The task: find the pressure at which Ni3Cu3Sn2 (Pmm2) has a density of 9.36 g/cm³, give or take 0.02 g/cm³. Calculations with PET-OMat-S, run in UPET 0.3.1, will answer it. You cannot pick any value you like here. Runs are possible at 0, 2, 4 and 6 GPa, and at no other settings.

Starting at 0 GPa, the result is 9.23 g/cm³. So far the value is too low. Since pressure raises the density, the next setting should lie on the side this points to, so we try 2 GPa. It gives 9.37 g/cm³. This result is close enough to the target of 9.36 g/cm³, and the search stops here after two runs. An interpolation between the runs suggests that exactly 9.36 g/cm³ lies at about 1.86 GPa.